The aim is a basal-plane lattice thermal conductivity at 300 K of 338.38 W/(m K) (tolerance 6.00 W/(m K)) for SiC (P6_3mc), to be reached by varying the biaxial strain in the (11-20) plane. Calculations use PBEsol in VASP 6.6.1. The accessible settings are restricted to 0, +0.8, +1.6 and +2.4 %.

At 0 %, the initial calculation yields 413.82 W/(m K). The opening run at the edge of the range produced a value that is too high. With one side excluded, the search continues at +0.8 %, which yields 379.32 W/(m K).

A linear estimate from the last two points places the target near +1.75 %. We run the closest setting, +1.6 %, and obtain 339.52 W/(m K). This value falls inside the tolerance, which concludes the search.